We want to know at which biaxial strain in the (0001) plane the minimum direct gap of AlBAs2 (R3m) comes to 0.589 eV, allowing a deviation of 0.009 eV. Calculations with PBE in CP2K give the answer. The set of allowed settings is limited to -2.25, -1.5, -0.75 and 0 %.

The search begins with a run at 0 %, which gives 0.465 eV. The first run was made at an extreme setting, and the result was below the target. This leaves settings on one side only. We therefore try -0.75 % next and obtain 0.519 eV. If we draw a straight line through the last two results, it meets the target at roughly -1.72 %. We use the closest setting, -1.5 %, and obtain 0.569 eV. We are closer now, but not yet there. Going further in the same direction, to -2.25 %, yields 0.612 eV. The target 0.589 eV lies between the results for -2.25 % and -1.5 %, which are neighbouring settings, but neither result is within the tolerance. The closest is -1.5 %, with 0.569 eV. A straight line between the two results reaches the target at about -1.85 %.